For NbW3Se7S (P3m1), we look for the strain along [1-100] under uniaxial stress that gives a volume per atom of 19.94 Å³ within 0.02 Å³, using PBE+D3(BJ) calculations in VASP. We restrict the calculations to the settings -1, 0, +1 and +2 %, since the setup admits no others.

We start at -1 % and obtain 19.69 Å³. So far the value is too low. We know that stretching a crystal usually gives it more volume. The next run therefore uses 0 % and returns 19.82 Å³.

A straight line through the two latest runs points to about +0.9 %. The closest available setting, +1 %, returns 19.95 Å³. This lies within the tolerance, and the search ends after three runs.

The following table records each run in the sequence in which it takes place.

```
strain (%),volume per atom (Å³)
-1,19.69
0,19.82
1,19.95
```